This search looked for a crystal among 11 films that contain aluminium whose electron affinity was 3.862 eV to within 0.040 eV. Each candidate was calculated separately with PBE in GPAW. For each candidate, band gap was available from earlier calculations and is shown here.

\begin{tabular}{lrrr}
\hline
candidate & crystal structure & film & band gap (eV) \\
\hline
Al5GaSb6(010) & Cm & 13.2 Å & 0.7 \\
GaAlSb2(010) & Pmc2\_1 & 15.2 Å & 0.6 \\
AlN(10-10) & wurtzite & 10.8 Å & 2.6 \\
Al2CS(11-20) & R-3m & 9.6 Å & 0.1 \\
Al3Ga2InSb6(100) & C2 & 13.3 Å & 0.7 \\
Al3GaAs3P(010) & Cm & 4.0 Å & 2.0 \\
Al2GaSbAs2(11-20) & P3m1 & 8.4 Å & 1.0 \\
AlP(10-10) & wurtzite & 16.7 Å & 1.8 \\
Al2GaP3(11-20) & P3m1 & 5.8 Å & 0.5 \\
AlIn2As3(100) & I-4m2 & 8.5 Å & 1.0 \\
InAlN2(110) & I-42d & 10.1 Å & 1.0 \\
\hline
\end{tabular}

Candidates were picked using a trend seen in earlier results for films that contain aluminium, where those with a larger band gap mostly showed a smaller electron affinity. Starting with AlN(10-10), the result was 2.994 eV. The value was too low. The search moved to a smaller band gap with Al2GaSbAs2(11-20) (1.0 eV), which gave 4.068 eV. Since the last result exceeded the target, AlP(10-10) was tried next, as its band gap of 1.8 eV was larger. It gave 3.852 eV. With a result within the tolerance around the target of 3.862 eV, this crystal was taken as the match after three runs.